## Finding the wanted electron affinity among films with (001) faces that contain selenium

You want to know which of 12 films with (001) faces that contain selenium comes to an electron affinity of 4.84 eV, give or take 0.10 eV. I work through them one at a time with r2SCAN in GPAW. The table below lists the band gap of each candidate from earlier calculations.

```
candidate       crystal structure    film  band gap (eV)
Pb3Se2S(001)                 Immm  19.2 Å            0.5
Cs2Se(001)                   Pnma  10.7 Å            2.0
RbBSe3(001)                P2_1/c   8.9 Å            2.0
RhPSe(001)                  P2_13  11.6 Å            0.3
RuSe2(001)                   Pa-3   6.0 Å            0.8
Pb4TeSe2S(001)               C2/m  14.2 Å            1.4
CaSe(001)               rock salt   5.9 Å            2.9
PtSnSe(001)                 P2_13  12.7 Å            0.6
BaSe(001)               rock salt   6.7 Å            2.5
PbSe(001)               rock salt  15.4 Å            1.0
Pb3TeSe2(001)                Immm  19.8 Å            0.5
KHgSe(001)                   C2/m  21.7 Å            1.1
```

Earlier results for films with (001) faces that contain selenium show that those with a larger band gap mostly have a smaller electron affinity, and I use that to guide the choice. For Cs2Se(001), the first candidate, the electron affinity comes out at 0.76 eV. That is too low, so I take a crystal with a smaller band gap next: RhPSe(001), whose band gap is 0.3 eV. It gives 4.89 eV. It falls within the tolerance, so this crystal is the one, found after two runs.